The pressure at which Mo (bcc) reaches a target volume per atom

Which pressure yields a volume per atom of 15.6 Å³ (within 0.1 Å³) for Mo (bcc)? We answer with spline MEAM calculations in LAMMPS. Runs are possible at 0, 5, 10 and 20 GPa, and at no other setting.

The first run, at 20 GPa, gives 14.9 Å³.

We know that pressure lowers the volume per atom. With the current value too low, this points to 5 GPa, which yields 15.6 Å³.

That is close enough to the target 15.6 Å³, and the search ends. It takes two runs in total.